### Matching a chosen mean nearest-neighbour distance within crystals of space group Imm2 that contain phosphorus

The question is which of 14 crystals of space group Imm2 that contain phosphorus has a mean nearest-neighbour distance of 2.1064 Å, to within 0.0300 Å. The mean nearest-neighbour distance is calculated for one candidate at a time with PET-MAD-S 1.6 in UPET 0.3.1.

For guidance, the known mean atomic mass of each candidate:

```
candidate  mean atomic mass (u)
In5As4P                   90.48
Al3SbP2                   44.11
Ga2In3P5                  63.88
Ga2BP3                    40.53
Ga2InAsP2                 65.19
B5P3N2                    17.50
Ga3AsP2                   57.67
Ta2AsP                   116.95
Ga2InSbP2                 73.00
Ga3As2P                   65.00
B3PN2                     15.24
In3AsP2                   80.22
Al3As2P                   43.63
Al2GaAs2P                 50.75
```

The choice is steered by earlier results for crystals of space group Imm2 that contain phosphorus, in which mean atomic mass and mean nearest-neighbour distance mostly rise together, a higher mean atomic mass going with a larger mean nearest-neighbour distance.

First up is Ga3AsP2, which gives 2.3739 Å. Too high. Moving to a lower mean atomic mass, we try Ga2BP3 (40.53 u), which gives 2.1103 Å. This crystal meets the target of 2.1064 Å, so no further candidates need checking.